To identify which of 9 crystals of space group R3m has a density of states near the Fermi level of 0.693 states/eV per atom within 0.020 states/eV per atom, we compute the density of states near the Fermi level of individual candidates sequentially with rSCAN in GPAW 26.7.0. All calculations were performed on structures previously relaxed at the r2SCAN level.

The following table gives the known mean atomic mass for all candidates.

\begin{tabular}{lr}
\hline
candidate & mean atomic mass (u) \\
\hline
Ga2AsN & 57.09 \\
NbWSiC & 79.21 \\
CoNiPt2Si2 & 93.99 \\
Al3AsSe3 & 56.11 \\
AlGaAsN & 46.41 \\
AlCu2Pt & 87.29 \\
TaWSiC & 101.22 \\
AlCu2Ag & 65.49 \\
TiWSiC & 67.95 \\
\hline
\end{tabular}

Among crystals of space group R3m, previous calculations indicate that a higher mean atomic mass generally accompanies a higher density of states near the Fermi level, and the selection is made accordingly.

1. Calculation of the density of states near the Fermi level of NbWSiC, the first candidate, gives 0.747 states/eV per atom.
2. This result is too high, so a crystal with a lower mean atomic mass is chosen next: TiWSiC, with a mean atomic mass of 67.95 u. It gives 0.684 states/eV per atom.

This crystal is therefore the one sought, and the search ends after two runs.